Log: screening films with (11-20) faces by surface energy

Goal: among 9 films with (11-20) faces, one with a surface energy of 1.313 J/m², within 0.040 J/m². I run PBEsol in VASP 6.6.1 on the candidates one after the other.

I collected the mean nearest-neighbour distance of the candidates from earlier calculations:

```
candidate          crystal structure    film  mean nearest-neighbour distance (Å)
LaZnAgAs2(11-20)                P3m1   6.4 Å                                2.589
NbB2(11-20)                   P6/mmm  10.8 Å                                1.980
AlCu2Ag2(11-20)                  R3m   8.4 Å                                2.530
ZnCd2Te2Se(11-20)               P3m1   8.8 Å                                2.603
CdPb(11-20)                     R-3m  10.1 Å                                3.045
NiTeSe(11-20)                   P3m1   5.6 Å                                2.358
LaCuO2(11-20)                   R-3m   9.5 Å                                1.921
HgSe(11-20)                 wurtzite   4.3 Å                                2.552
ScInO3(11-20)               P6_3/mmc   5.1 Å                                2.000
```

For films with (11-20) faces, earlier results suggest that when the mean nearest-neighbour distance is larger, the surface energy is mostly lower. That guides my next pick.

First run: ZnCd2Te2Se(11-20), with a surface energy of 0.277 J/m².

That falls short, so I went to a smaller mean nearest-neighbour distance with ScInO3(11-20) (2.000 Å): 1.318 J/m².

This is within tolerance, so the search ends here after two runs.